Electron affinity of Cs2PdI6 (I4/mmm) as a function of thickness of a film with (100) faces

The task is to find the thickness of a film with (100) faces at which the electron affinity of Cs2PdI6 (I4/mmm) reaches 5.288 eV, within 0.010 eV. PBEsol calculations in CP2K provide the answer. The structures are relaxed with r2SCAN first and then used as they are. The setup permits calculations at 4.6, 9.2, 13.8 and 18.5 Å and at no other settings.

A first calculation at 4.6 Å returns 4.707 eV. The first run takes the outermost setting and undershoots the target. With settings available on one side only, 13.8 Å comes next and produces 5.260 eV. Progress is in the right direction but insufficient, so we push on to 18.5 Å. This gives 5.290 eV. That meets the target of 5.288 eV within the tolerance, and the search stops.

The table below lists every run described above, in the order we made them.

<table>
<tr><th>thickness (Å)</th><th>electron affinity (eV)</th></tr>
<tr><td>4.6</td><td>4.707</td></tr>
<tr><td>13.8</td><td>5.260</td></tr>
<tr><td>18.5</td><td>5.290</td></tr>
</table>